# Crystals that contain rhenium: search by formation energy

Which of 11 crystals that contain rhenium has a formation energy of -0.66 eV/atom, within 0.03 eV/atom? We calculate the formation energy one candidate at a time with rev-vdW-DF2 in Quantum ESPRESSO 7.5. The table lists the mean atomic mass of each candidate, which is already known.

| candidate | structure | mean atomic mass (u) |
|---|---|---|
| ReWTe3Se | P3m1 | 138.6 |
| ReMoSeS3 | Pmm2 | 76.2 |
| ReSnTe2Se2 | Pm | 119.7 |
| Re2W2Te7Se | Pm | 142.7 |
| ReMo3S8 | Pmm2 | 60.9 |
| PtReS4 | C2/m | 84.9 |
| ReMoS4 | R3m | 68.4 |
| Re4Te5SeS2 | Pm | 127.2 |
| Re4Te2SeS5 | P3m1 | 103.3 |
| VReW2S8 | Imm2 | 71.8 |
| ReMoS4 | Pmmn | 68.4 |

Earlier results for crystals that contain rhenium suggest a rule of thumb. If the mean atomic mass is higher, the formation energy is mostly higher as well, and this steers the search.

The first candidate is ReWTe3Se, and its formation energy comes out as 0.05 eV/atom.

We need a lower result, so we take PtReS4, with a lower mean atomic mass of 84.9 u. The calculation gives -0.35 eV/atom.

The result is too high. Next comes ReMoS4 (R3m), whose mean atomic mass is lower at 68.4 u, and it yields -0.71 eV/atom.

Fitting a straight line to the last two results gives about 70.7 u for the mean atomic mass. The closest candidate left is VReW2S8 (71.8 u), which yields -0.96 eV/atom.

For VReW2S8, the value goes the wrong way, which shows that the mean atomic mass is not all that counts. Since the value is too low, we try ReMoSeS3, which has a higher mean atomic mass (76.2 u). It gives -0.65 eV/atom.

This crystal meets the target of -0.66 eV/atom, so the search ends after five runs.